Here we search for the pressure that gives Zr8Mo4CN3 (P-3m1) a lattice parameter a of 3.13 Å, to within 0.01 Å. The calculations are done with r2SCAN, using the unnamed plane-wave code. The settings available to us are limited to 0, 4, 8 and 16 GPa, so the search has to stay within these values.

We begin at 0 GPa. This first run gives 3.18 Å. At this point the result is too high. Here a basic fact helps us: pressure usually shortens the lattice parameters. Following it, we choose 8 GPa for the next run and obtain 3.15 Å.

A straight line through the last two runs reaches the target at about 13.3 GPa. The nearest setting available is 16 GPa, and it gives 3.13 Å. Because this is within the tolerance, the search is finished after three runs.